Reaching a target mean nearest-neighbour distance in Mg2ZnCdO4 (P3m1) by varying the biaxial strain in the (0001) plane

To find the biaxial strain in the (0001) plane at which Mg2ZnCdO4 (P3m1) has a mean nearest-neighbour distance of 2.020 Å, within 0.001 Å, a series of vdW-DF-cx calculations was run in SIESTA. Runs can be performed at -1.2, 0, +1.2 and +2.4 %, and at no settings in between.

Starting from 0 %, the first result is 2.015 Å. At this point the result is too low. It is known that stretching a crystal usually moves its atoms apart. This points the search toward +1.2 %, where the value is 2.020 Å. Since this falls within the tolerance, the search is finished.